**Search over pressure for a target Drude plasma energy in AlFe (CsCl type)**

We looked for the pressure at which AlFe (CsCl type) has a Drude plasma energy of 6.087 eV, to within 0.010 eV, using PBEsol in VASP 6.6.1. Only the settings 0, 2.5, 5 and 7.5 GPa were available for the runs.

The search began at 0 GPa. The result was 5.906 eV. After the first run at the end of the range gave too low a value, the only settings left were on one side of it. We ran 5 GPa next. The result was 6.059 eV. The direction was right, but the step fell short. We went further, to 7.5 GPa, and got 6.130 eV. No setting met the target. 5 GPa and 7.5 GPa are neighbours among the available settings and their results bracket 6.087 eV, but neither was within the tolerance. The closest was 5 GPa, with 6.059 eV. A straight line between the two results reaches the target at about 6.0 GPa.